# Results of the work function search over films with (100) faces that contain tin

The question was which of 15 films with (100) faces that contain tin has a work function of 4.38 eV, within 0.05 eV. I calculated the work function one candidate at a time with PBE in GPAW. I have listed the mean nearest-neighbour distance for every candidate below, as known from earlier calculations.

<table>
<tr><th>candidate</th><th>crystal structure</th><th>film</th><th>mean nearest-neighbour distance (Å)</th></tr>
<tr><td>GaSn(100)</td><td>–</td><td>11 Å, Sn at the surface</td><td>2.8947</td></tr>
<tr><td>LuYAlGe2Sn(100)</td><td>–</td><td>10 Å, Lu at the surface</td><td>2.7862</td></tr>
<tr><td>Cu2AuSn(100)</td><td>Ama2</td><td>4.4 Å</td><td>2.6634</td></tr>
<tr><td>Si2GeSnC2(100)</td><td>I-4m2</td><td>5.3 Å</td><td>2.0328</td></tr>
<tr><td>Sn(100)</td><td>I4/mmm</td><td>10.9 Å</td><td>3.2473</td></tr>
<tr><td>MgCu2SnSe4(100)</td><td>C2/m</td><td>19.0 Å</td><td>2.5586</td></tr>
<tr><td>AlSiSn2(100)</td><td>–</td><td>11 Å, Al at the surface</td><td>2.8513</td></tr>
<tr><td>MnGeSn(100)</td><td>P4/nmm</td><td>6.5 Å</td><td>2.5743</td></tr>
<tr><td>LaYAlGe2Sn(100)</td><td>–</td><td>10 Å, La at the surface</td><td>2.8975</td></tr>
<tr><td>Ti2SiSn(100)</td><td>Pmn2_1</td><td>5.7 Å</td><td>2.6506</td></tr>
<tr><td>Si2Ge2SnC(100)</td><td>Imm2</td><td>5.8 Å</td><td>2.1123</td></tr>
<tr><td>YScAlGe2Sn(100)</td><td>–</td><td>10 Å, Sc at the surface</td><td>2.8001</td></tr>
<tr><td>Mg6SiGeSn(100)</td><td>Imm2</td><td>6.9 Å</td><td>2.7555</td></tr>
<tr><td>Ga2GeSn(100)</td><td>–</td><td>11 Å, Ge at the surface</td><td>2.7719</td></tr>
<tr><td>ZrSnTe(100)</td><td>P4/nmm</td><td>8.2 Å</td><td>2.9424</td></tr>
</table>

Among films with (100) faces that contain tin, a larger mean nearest-neighbour distance has mostly gone with a smaller work function in earlier results. That steered which candidate I picked next.

AlSiSn2(100) came first and gave 4.18 eV.

To bring the value up, I chose Mg6SiGeSn(100), with a smaller mean nearest-neighbour distance of 2.7555 Å, and it gave 4.09 eV.

Against the rule of thumb, Mg6SiGeSn(100) took the result further from the target, which shows that the mean nearest-neighbour distance isn't all that matters. To bring the value up, I chose Ti2SiSn(100), with a smaller mean nearest-neighbour distance of 2.6506 Å, and it gave 4.16 eV.

Since the result was too low, I moved to a crystal with a smaller mean nearest-neighbour distance, MgCu2SnSe4(100) (2.5586 Å), and got 5.37 eV.

With the result too high, MnGeSn(100) came next because of its larger mean nearest-neighbour distance (2.5743 Å). It gave 4.40 eV.

Since this is within the tolerance, this crystal is the answer, found after five runs.